We want to find the strain along [11-20] under uniaxial stress at which Ge (P6_3/mmc) has a density of 4.940 g/cm³, give or take 0.005 g/cm³. To find it, we run PBE calculations in GPAW 26.7.0. The available settings are limited to 0, +1, +2 and +3 %.

The first calculation is done at 0 %. It comes out at 5.037 g/cm³. Our current value is too high, and stretching a crystal usually lowers its density. The search therefore moves to +1 %, which gives 5.005 g/cm³. The last two runs, joined by a straight line, put the target at roughly +3.0 %. At +3 %, the closest setting to that, the result is 4.942 g/cm³. That meets the target: at +3 % the value is 4.942 g/cm³, close enough to 4.940 g/cm³, after three runs in total.